# Which of the crystals that contain magnesium had the wanted minimum direct gap

The goal was to find, among 11 crystals that contain magnesium, a crystal with a minimum direct gap of 1.66 eV, give or take 0.10 eV. Candidates were calculated one by one with PBE in Elk 10.4.9. The calculations started from structures that had already been relaxed with PBEsol. The table gives the mean atomic mass of each candidate, known in advance.

```
candidate    structure  mean atomic mass (u)
Mg4Te3Se         P-4m2                  69.9
Mg3TeC           Pm-3m                  42.5
Rb2MgF4         I4/mmm                  38.7
MgO        zinc blende                  20.2
MgS           wurtzite                  28.2
MgZnSe2           P3m1                  61.9
Mg2SeS            R-3m                  39.9
MgZn2O3          P-3m1                  33.8
MgO           wurtzite                  20.2
MgHgS2           P-4m2                  72.3
MgCdSeS           P3m1                  61.9
```

Among crystals that contain magnesium, a higher mean atomic mass had mostly gone together with a smaller minimum direct gap in earlier results. The search made use of this.

The first candidate was MgZn2O3, with a minimum direct gap of 1.96 eV.

The value was too high, pointing to a higher mean atomic mass. The next candidate, Mg2SeS with 39.9 u, gave 2.76 eV.

With Mg2SeS, the result drifted away from the target, showing that the mean atomic mass was not the whole story. The search carried on. Since the value was above the target, MgZnSe2 was tried next, with a higher mean atomic mass of 61.9 u. The result was 1.70 eV.

The match was close enough to 1.66 eV, and the search among the crystals ended with this one.